For HfMoS5 (I4mm), we look for the pressure that brings the density to 3.07 g/cm³, within 0.01 g/cm³. Each run uses PBE in VASP. We can only run calculations at 0, 1, 2 and 3 GPa, so those are the settings we have to work with.

The first run, at 0 GPa, gives 2.95 g/cm³. Right now we are too low. Here the physics helps: pressure raises the density. That points us to 2 GPa, which gives 3.07 g/cm³. That is within the tolerance, so we stop here after two runs.